The mean nearest-neighbour distance of Cd4HgTe5 (Imm2) is to reach 2.700 Å within 0.008 Å. The share of Te replaced by Se needed is found by calculations with PBEsol in VASP 6.6.1. Runs are possible only at 0, 40, 60, 80 and 100 %.

Starting at 0 %, the result is 2.812 Å. The first run used the extreme setting, and its value was too high, so only settings on one side remain. Next is 40 %, giving 2.695 Å. The search is complete after two runs, as this result lies within tolerance. Interpolation between runs puts exactly 2.700 Å at about 38.3 %.